Among 13 crystals that contain lutetium, we want one whose formation energy is -2.934 eV/atom, within 0.100 eV/atom. The formation energy is calculated for each candidate in turn, with PBEsol in VASP.

For each candidate, the mean nearest-neighbour distance from earlier calculations is listed below.

| candidate | structure | mean nearest-neighbour distance (Å) |
|---|---|---|
| Ca2LuRuO6 | C2/m | 2.0447 |
| Lu3YNi4Sb4 | P-43m | 2.6815 |
| LuScPCl | R3m | 2.6234 |
| Lu3Mn3Ga2Si | P-6 | 2.6472 |
| Lu2TaAsO8 | Cm | 1.9283 |
| LuYSi2O7 | C2/m | 1.7421 |
| LuYSiGeO7 | P1 | 1.7795 |
| Lu2AlGaO6 | C2/m | 1.9698 |
| CsLuScAsC | P4mm | 2.6080 |
| Lu2AlAs3 | P-6m2 | 2.7590 |
| LiLuF4 | P2/c | 1.9649 |
| LuMgIn3Tl3 | P-4m2 | 3.2105 |
| Lu2Mg3Sc | P-3m1 | 3.1340 |

For crystals that contain lutetium, earlier results point to a trend: the mean nearest-neighbour distance and the formation energy mostly rise together. So a larger mean nearest-neighbour distance suggests a higher formation energy, and we pick accordingly. For the first candidate, Ca2LuRuO6, the formation energy is -2.542 eV/atom. Above target, so on to Lu2TaAsO8, where the mean nearest-neighbour distance is smaller (1.9283 Å). It gives -2.727 eV/atom. A linear estimate from the last two points lands at about 1.7981 Å for mean nearest-neighbour distance. The closest remaining candidate is LuYSiGeO7 (1.7795 Å), which gives -3.001 eV/atom. The search is done, since this crystal is the match. Total: three runs.